The aim is the biaxial strain in its plane that brings the effective electron mass of Sc2TeSe2 (single layer) to 0.59 mₑ within 0.01 mₑ. The calculations use PBE in CP2K 2026.2. Calculations are available only at -1.5, -0.75, 0, +0.75 and +1.5 %.

A first run at −0.75 % returns 0.51 mₑ.

The result lies below the target. To establish the direction, a second run at −1.5 % is needed, and it gives 0.48 mₑ.

A straight line through the last two runs reaches the target at about +1.25 %. The nearest available setting, +1.5 %, gives 0.59 mₑ.

With this, the search for 0.59 mₑ is complete after three runs.